This brief looks among 9 crystals of two elements for one with a band gap of 2.946 eV, with a tolerance of 0.200 eV. Runs use HSE06@PBE in GPAW, one candidate at a time. The crystal structures were relaxed beforehand with LDA.

The table shows the mean atomic mass, which is known for all candidates.

```
candidate,mean atomic mass (u)
Ga2O3 (Cc),37.49
AgCl (rock salt),71.66
Al2O3 (R-3c),20.39
Si5Ge3 (Amm2),44.79
GaAs (wurtzite),72.32
AlAs (zinc blende),50.95
MgO (P4_2/mnm),20.15
Ta2O5 (Pbam),63.13
Ga2Se3 (Cc),75.27
```

For crystals of two elements, earlier results show mean atomic mass and band gap mostly moving in opposite directions: a higher mean atomic mass usually means a smaller band gap. I pick candidates accordingly.

The first candidate is Ga2Se3, and its band gap comes out as 1.976 eV.

The result is below the target. Next is Ta2O5, whose mean atomic mass is lower at 63.13 u. It gives 4.870 eV.

A linear estimate places the target at about 71.20 u in mean atomic mass. Among the remaining crystals, AgCl (71.66 u) is nearest. Its result is 2.348 eV.

Outcome: no match. By my results and the rule guiding the search, the wanted mean atomic mass lies between 63.13 u and 71.66 u. None of the candidates I have not yet tried falls inside those bounds. The closest was AgCl, at 2.348 eV.